The question addressed here is at which biaxial strain in the (111) plane the volume per atom of LiAu (CsCl type) reaches 16.11 Å³, within 0.04 Å³. It is answered by MACE-MPA-0 calculations in MACE. Calculations can be carried out only at 0, +1, +2 and +3 %.

The initial run is made at 0 % and yields 15.38 Å³. The current value is too low. It is known that stretching a crystal usually gives it more volume. The search therefore moves to +2 %, which yields 15.87 Å³. The straight line through the two most recent results meets the target at roughly +3.0 %. At +3 %, the nearest setting that can be used, the calculation gives 16.13 Å³. This value meets the target of 16.11 Å³ within the tolerance, and no further run is needed.